This section searches 12 crystals of space group Immm for a longitudinal speed of sound of 5.428 km/s, with a tolerance of 0.100 km/s. Each candidate is calculated in turn with PET-OMat-S using UPET 0.3.1.

Each candidate's mean atomic mass is known in advance and appears in the following table.

```json
[
  {"candidate": "TbIrSi2", "mean atomic mass (u)": 102},
  {"candidate": "VCu2", "mean atomic mass (u)": 59},
  {"candidate": "Ca2CoO3", "mean atomic mass (u)": 31},
  {"candidate": "TaNbSi2", "mean atomic mass (u)": 83},
  {"candidate": "Ti2CrN3", "mean atomic mass (u)": 32},
  {"candidate": "TiNbSi2", "mean atomic mass (u)": 49},
  {"candidate": "NbCr4N5", "mean atomic mass (u)": 37},
  {"candidate": "Ti3CN2", "mean atomic mass (u)": 31},
  {"candidate": "Mn3Fe6SiGe2", "mean atomic mass (u)": 56},
  {"candidate": "InNi2Sb", "mean atomic mass (u)": 88},
  {"candidate": "Mg2VO3", "mean atomic mass (u)": 25},
  {"candidate": "Co2RuSi6", "mean atomic mass (u)": 43}
]
```

Within crystals of space group Immm, earlier results link a higher mean atomic mass to a smaller value of longitudinal speed of sound in most cases. The candidates are chosen accordingly.

For Mg2VO3, the first candidate, the calculation gives 8.543 km/s.

This result is too high, so the next candidate has a higher mean atomic mass: VCu2, with 59 u. It gives 5.401 km/s.

The search ends with VCu2, whose value of 5.401 km/s meets the target after two runs.